To find a crystal with a minimum direct gap of 0.97 eV, within 0.05 eV, among 14 crystals of space group R-3m, we calculate the minimum direct gap of the candidates one by one, with LDA in PySCF 2.15.1. The geometry of each crystal comes from an earlier relaxation with PBEsol. The mean atomic mass is already known for each candidate, as listed below.

| candidate | mean atomic mass (u) |
|---|---|
| RbScS2 | 48.64 |
| Ba2PCl | 85.27 |
| Ca2PCl | 36.65 |
| K4TaInCl12 | 48.75 |
| Ba2AsCl | 96.26 |
| LiScS2 | 29.00 |
| Ca2PI | 59.51 |
| CdCN2 | 38.11 |
| Pb2SeS | 131.36 |
| SiGe5N8 | 35.95 |
| Ba2NCl | 81.03 |
| K4TaAlCl12 | 43.87 |
| Ba2SbCl | 107.97 |
| Ca2PBr | 47.76 |

Earlier results for crystals of space group R-3m show that those with a higher mean atomic mass mostly have a smaller minimum direct gap, and this guides the choice.

We start with LiScS2, which gives 2.33 eV. That is too high, so we turn to a crystal with a higher mean atomic mass: Ba2AsCl, whose mean atomic mass is 96.26 u. It gives 1.15 eV. Treating the last two results as lying on a straight line, we expect the target near a mean atomic mass of 106.52 u. We take Ba2SbCl, whose mean atomic mass of 107.97 u is closest, and get 0.97 eV. This is the crystal we were looking for, and the search ends here.